We look for the pressure at which the density of Os (hcp) reaches 22.54 g/cm³, within 0.02 g/cm³, using LAK in VASP. We can run at 0, 2.5, 5 and 7.5 GPa only.

We start at 0 GPa and obtain 22.13 g/cm³. The value so far is too low. Since pressure raises the density, the next run uses 2.5 GPa, which gives 22.26 g/cm³. Linearly, the last two runs point to about 7.9 GPa. Running at 7.5 GPa, the nearest available, yields 22.53 g/cm³. This lies within the tolerance of the target, so the search ends after three runs.